This section describes a search for the biaxial strain in the (0001) plane at which the calculated volume per atom of LaFeO3 (R-3c) equals 12.316 Å³ within 0.030 Å³. All runs used CHGNet 0.3.0 as implemented in the chgnet package. Runs are available at -4.5, -3, -1.5 and 0 % and at no other settings.

A calculation at 0 % gives a value of 12.501 Å³. The current value is too high. As stretching a crystal usually gives it more volume, the appropriate next setting is −1.5 %, and this yields 12.300 Å³.

This meets the target within the tolerance, and the search is therefore complete. An interpolation of the results places the exact target of 12.316 Å³ at about −1.38 %.